### Crystals of two elements screened for a given mean nearest-neighbour distance

Which of 13 crystals of two elements has a mean nearest-neighbour distance of 2.364 Å, within 0.030 Å? Candidates were calculated one at a time with PBEsol in VASP. Each candidate's mean atomic mass, known beforehand, is given in the table below.

| candidate | structure | mean atomic mass (u) |
|---|---|---|
| MgIn3 | Cu3Au type | 92 |
| AlCu | P4/mmm | 45 |
| RhRu | CsCl type | 102 |
| Ni7Pd | C2/m | 65 |
| KHg | P-1 | 120 |
| Si3Ge | Pmn2_1 | 39 |
| Si3Ge13 | P3m1 | 64 |
| MnFe4 | Fmmm | 56 |
| PtSi | I-4m2 | 112 |
| GaSb | Immm | 96 |
| CO2 | I-42d | 15 |
| TaMo3 | Immm | 117 |
| Ni4Mo | I4/m | 66 |

Among crystals of two elements, earlier results had shown that the mean nearest-neighbour distance was mostly larger where the mean atomic mass was higher. The candidates were picked with this in mind.

The calculation for Si3Ge13, taken first, gave 2.424 Å. Since the value exceeded the target, MnFe4, with its lower mean atomic mass of 56 u, was taken next, giving 2.403 Å. A linear estimate from the last two results pointed to a mean atomic mass of about 41 u. The nearest remaining candidate was Si3Ge (39 u), which gave 2.361 Å. This crystal met the target within the tolerance, so the search ended here.